**Finding the strain along [110] under uniaxial stress at which SrTiO3 (cubic perovskite) reaches a target uniaxial stress**

For SrTiO3 (cubic perovskite), we look for the strain along [110] under uniaxial stress that brings the uniaxial stress to −6.351 GPa, within 0.700 GPa. The runs are done with PBE in Quantum ESPRESSO. Runs can only be done at -2.4, -1.2, +1.2 and +2.4 %. Nothing in between is available.

Starting at +2.4 %, the calculation returns 6.252 GPa. We know that more stretching needs more tensile stress. With the value so far too high, the next setting to try is −1.2 %. It gives −3.341 GPa. The linear estimate from the last two runs puts the target near −2.3 %. We run at −2.4 %, the closest setting, and obtain −6.826 GPa. This meets the tolerance, which ends the search after three runs.

All runs from this section appear below in the order of calculation.

| strain (%) | uniaxial stress (GPa) |
|---|---|
| 2.4 | 6.252 |
| −1.2 | −3.341 |
| −2.4 | −6.826 |